This brief looks for the pressure at which Li2TiWO6 (R3) has a density of 5.686 g/cm³, to within 0.020 g/cm³. The calculations use PBE and are run with GPAW. For reference, the available settings are 0, 3, 6 and 9 GPa, and no others.

At 0 GPa, the first calculation yields 5.197 g/cm³. The current value is too low. From physics, pressure raises the density, so the search steps to 3 GPa. This gives 5.378 g/cm³. From the last two runs, a linear estimate gives roughly 8.1 GPa. The next run is at 9 GPa, the nearest available setting, with a result of 5.676 g/cm³. That is close enough to the target of 5.686 g/cm³, and the search stops here.